To find the biaxial strain in the (001) plane that gives ZrTi2N3 (I4/mmm) a volume per atom of 9.96 Å³ (within 0.03 Å³), I ran the unnamed code with PBEsol at several settings. Keep in mind that the settings are limited to -2, -1, 0, +1 and +2 %.

The starting point was 0 %, which gave 10.27 Å³. The value is too high. From physics, stretching a crystal usually gives it more volume. So the next run uses −1 %. The result is 10.11 Å³. A straight line through the last two runs reaches the target at about −1.9 %. The nearest available setting is −2 %. It gave 9.95 Å³. This lies within the tolerance of the target. The search took three runs.